**Selecting one of the crystals that contain magnesium by its formation energy**

To find which of 8 crystals that contain magnesium has a formation energy of -3.221 eV/atom within 0.100 eV/atom, I calculated the candidates one by one with PBE in VASP 6.6.1.

For reference, the candidates and their volume per atom, known from earlier calculations, are:

\begin{tabular}{lr}
\hline
candidate & volume per atom (Å³) \\
\hline
MgTl2C2 (P-3m1) & 17.51 \\
MgTi2PbO6 (I4mm) & 13.74 \\
Mg2Zn2SeS3 (Pm) & 22.49 \\
Mg2ZrHfO6 (R3) & 11.77 \\
Ba2Mg3Hf2Co2 (P2/m) & 25.19 \\
CaMg4Sc (P-6m2) & 25.69 \\
Tb4MgCo (F-43m) & 26.11 \\
MgO (zinc blende) & 12.23 \\
\hline
\end{tabular}

To choose among the candidates, I relied on earlier results for crystals that contain magnesium: in these, the formation energy is mostly higher where the volume per atom is larger. Starting with Mg2Zn2SeS3, I obtain -1.044 eV/atom. Since the result exceeds the target, the next candidate has a smaller volume per atom. I took MgO (12.23 Å³) and obtained -2.626 eV/atom. The value is above the target. Moving to a smaller volume per atom, I calculated Mg2ZrHfO6, whose volume per atom is 11.77 Å³, and found -3.157 eV/atom. The search therefore ends here, with this crystal as the one sought.